Calculations with PBEsol in Quantum ESPRESSO are used to find at which pressure the Fermi velocity of InCu2Ag (F-43m) equals 13.023 ×10⁵ m/s, within 0.010 ×10⁵ m/s. Calculations are available only at 0, 2, 4, 6 and 8 GPa.

Starting at 0 GPa, the result is 12.826 ×10⁵ m/s.

The search began at the end of the range of settings, where the result came out too low. This leaves settings on one side only. With 2 GPa the calculation gives 12.895 ×10⁵ m/s.

By a linear estimate from the last two runs, the target lies at about 5.7 GPa. The closest setting that can be used is 6 GPa, and it gives 13.023 ×10⁵ m/s.

This meets the target of 13.023 ×10⁵ m/s within the tolerance, which ends the search.